The question is this. At which biaxial strain in the (001) plane does the strain normal to the plane of YScV2O8 (I-4) reach 1.568 %, within 0.100 %? We answer it with calculations using PBEsol in the unnamed code. Runs can only be made at -1.5, -0.75, +0.75 and +1.5 %.

Our first run is at +1.5 %. It yields -1.392 %.

Here the result is too low. Since a crystal that is stretched in a plane usually gets thinner across it, we can tell where to look rather than guess. The next run uses +0.75 %, and it yields -0.709 %.

Following the straight line through the last two runs leads to about -1.75 %. So the next run is at -1.5 %, which yields 1.511 %.

This meets the target of 1.568 % within the tolerance. The search took three runs.